The task was to determine at which pressure InCuO (Pma2) has a volume per atom of 16.32 Å³ to within 0.30 Å³. I answered it with SevenNet-0 runs in SevenNet 0.13.0. I can only run calculations at the following settings: 0, 2, 4 and 6 GPa.

I began with a run at 0 GPa, which gave 17.40 Å³. So far the result is too high. It is known that pressure lowers the volume per atom. On that basis I continued with 4 GPa, which gave 15.21 Å³.

From a straight line through the last two runs I expected the target near 2.0 GPa. The run at 2 GPa, the nearest setting, gave 15.72 Å³. This search stops without a setting that meets the tolerance. The target of 16.32 Å³ falls between the results of the adjacent settings 0 GPa and 2 GPa, and neither is close enough. The best available is 2 GPa, which gave 15.72 Å³. A linear estimate between them places the target at about 1.3 GPa.